We want to find the share of Si replaced by Ge at which the lattice parameter c of Pt2Si (P-62m) reaches 3.655 Å, within 0.002 Å. To answer this, we run PET-OMat-S calculations in UPET. We are restricted here to a fixed set of settings, namely 0, 33.3, 66.7 and 100 %.

The first run, at 0 %, gives 3.668 Å. Too high at the first, end-of-range setting. That leaves settings on one side only. The next, 66.7 %, gives 3.655 Å. With this, the target of 3.655 Å is met within the tolerance, and we stop.